At which biaxial strain in the (001) plane does the mean nearest-neighbour distance of PbZrO3 (P4mm) reach 2.1744 Å, within 0.0010 Å? We answer this with MACE-MPA-0 calculations in MACE 0.3.16. We can only run the calculations at -0.75, 0, +0.75 and +1.5 %.

The search opens with a run at -0.75 %, which gives 2.1523 Å.

Our value is too low, and stretching a crystal usually moves its atoms apart. The search therefore moves to +0.75 %, where we get 2.1669 Å.

A straight line through the last two runs reaches the target at about +1.52 %. The nearest available setting is +1.5 %, which gives 2.1745 Å.

That result is close enough to the target of 2.1744 Å, and we stop after three runs.